**Pressure of AlRu (CsCl type) as a function of uniaxial strain along z**

For AlRu (CsCl type), the uniaxial strain along z is varied until the calculated pressure equals 3.0 GPa within 0.7 GPa. All runs use PBEsol in the unnamed plane-wave code. Calculations are available only at the following settings: -3, -2.5, -1.5, -0.5, +0.5, +1, +1.5, +2, +2.5 and +3 %.

An initial run is made at -0.5 % and gives 1.1 GPa. With the result too low, the next setting is chosen on the side indicated by physics: stretching a crystal lowers the pressure in it. The run at -3 % returns 7.2 GPa. A straight line through the last two runs reaches the target at about -1.28 %. The nearest available setting is -1.5 %, which gives 3.4 GPa. This is within the tolerance of the target, and the search ends.